Question: at which thickness of a film with (001) faces does the band gap of CaSe (rock salt) reach 3.32 eV, within 0.02 eV? Calculations with HSE06@PBE in GPAW are used to answer it. All geometries come from an earlier relaxation with r2SCAN. Runs are available only at 5.9, 8.8, 11.8 and 14.7 Å.

The first run, at 11.8 Å, gives 3.37 eV. A second point is needed to find the direction, as the value is too high. At 14.7 Å it is 3.32 eV. The result meets the target (3.32 eV) within tolerance. Search complete.